# Density of K2PdCl4 (P4/mmm) as a function of biaxial strain in the (001) plane

At what biaxial strain in the (001) plane is the density of K2PdCl4 (P4/mmm) equal to 2.68 g/cm³, within 0.01 g/cm³? rev-vdW-DF2 calculations in CP2K 2026.2 give the answer. Runs are possible only at the following settings: -0.75, 0, +0.75 and +1.5 %.

First run: 0 %, result 2.70 g/cm³. So far the result is too high. Because stretching a crystal usually lowers its density, the search moves to +1.5 %, which gives 2.65 g/cm³. A straight line through the last two runs reaches the target at about +0.60 %. The nearest available setting is +0.75 %, which gives 2.67 g/cm³. This meets the target of 2.68 g/cm³ within the tolerance, and the search ends after three runs.